Search among 8 crystals of space group Fm-3m for a density of 6.908 g/cm³, tolerance 0.200 g/cm³. Method: PBE in VASP, one candidate per run. Candidates and their known mean atomic mass:

| candidate | mean atomic mass (u) |
|---|---|
| K2SmReO6 | 51.08 |
| Hf8H | 158.77 |
| NiPdGe6 | 75.11 |
| GaSe3 | 76.66 |
| Cu3C | 50.66 |
| AgSi3 | 48.03 |
| VBe3 | 19.49 |
| Ga2SnH6 | 29.36 |

For crystals of space group Fm-3m, earlier results show a trend: those with a higher mean atomic mass mostly have a higher density. The search uses this.

Start: Cu3C, with a density of 7.914 g/cm³. The result is above target. We move to a lower mean atomic mass and pick Ga2SnH6 (29.36 u). Result: 4.114 g/cm³. The last two results, on a straight line, point to a mean atomic mass of about 45.02 u. AgSi3 (48.03 u) is nearest and gives 4.899 g/cm³. The search ends here without a match. The expected mean atomic mass lies between 48.03 u and 50.66 u. This follows from the data collected and the rule used to pick candidates. The untried candidates all lie outside this range. Cu3C came closest, with 7.914 g/cm³.